At which strain along [001] under uniaxial stress does the volume per atom of HfTiSn2O6 (Amm2) come to 13.425 Å³, within 0.020 Å³? The question is addressed by calculations with PBEsol, carried out in VASP 6.6.1. Runs can be carried out at -2.4, -1.2, 0, +1.2 and +2.4 %, and at no other settings.

For the first run, at 0 %, the value obtained is 13.295 Å³.

Given that stretching a crystal usually gives it more volume, and that the present value is too low, the setting +2.4 % follows. Its result is 13.483 Å³.

According to a linear estimate from the last two runs, the target lies at about +1.7 %. A run at the nearest available setting, +1.2 %, gives 13.388 Å³.

The target 13.425 Å³ falls between the results for +1.2 % and +2.4 %, which are adjacent settings. Both miss the tolerance. Closest: +1.2 %, at 13.388 Å³. A straight line between the two results crosses the target near +1.7 %.